**Picking one of the crystals that contain phosphorus by its density**

The question was which of 10 crystals that contain phosphorus had a density of 4.96 g/cm³, within 0.20 g/cm³. We calculated the density one candidate at a time, with SevenNet-l3i5 in SevenNet 0.13.0.

We already had the mean atomic mass of all candidates. Here it is.

| candidate | mean atomic mass (u) |
|---|---|
| Al5GaP6 (P31m) | 33 |
| Na3P (P6_3/mmc) | 25 |
| Y2TaPO8 (Cm) | 43 |
| Al6Sb3AsP2 (Cm) | 55 |
| BP (R-3m) | 21 |
| In5As4P (Cm) | 90 |
| Ga2SbP (P-4m2) | 73 |
| CoWP (Pnma) | 91 |
| Cu2PBr (R3m) | 59 |
| TaNb3P4 (Cm) | 73 |

Among crystals that contain phosphorus, a higher mean atomic mass had mostly gone with a higher density in earlier results. We used this to choose. The search began with TaNb3P4, which gave 7.53 g/cm³. The result was above the target. We chose Al6Sb3AsP2, whose mean atomic mass was lower at 55 u. It gave 3.56 g/cm³. The linear estimate gave a mean atomic mass of about 61 u. Cu2PBr, at 59 u, was the nearest candidate left. Its result was 4.86 g/cm³. That was within the tolerance, so this crystal was the one sought. No more crystals were tried.